How to pick, from single layers, a crystal with a chosen ionisation energy

Which of 13 single layers has an ionisation energy of 4.3 eV, within 0.1 eV? We calculate the ionisation energy with r2SCAN in VASP, one candidate at a time. From earlier calculations, we already know the band gap of each candidate. They are listed here.

```
candidate    band gap (eV)
AlGaTe2              1.642
Ge2Bi2Te5            1.036
CdCl2                4.650
Ge6Pb2Se5S3          1.344
HfPt2SnS8            1.277
HfPt2S6              1.810
Ge2Bi2S5             0.918
GeSnS4               1.300
ScCl3                4.387
Zr3TiS8              1.129
ZrHfTeSe2S           0.402
C                    0.000
Zn3CdBr8             4.070
```

Earlier results for single layers show that those with a larger band gap mostly have a higher ionisation energy. We can use this to guide our choice.

Starting with Zn3CdBr8, we get an ionisation energy of 7.4 eV.

We are above the target, so we go to ZrHfTeSe2S, whose band gap of 0.402 eV is smaller. This gives 5.3 eV.

The result is above the target. Following the rule of thumb, we move to a smaller band gap and choose C (0.000 eV), which gives 4.3 eV.

We are now close enough to the target of 4.3 eV, and this crystal is the one we wanted.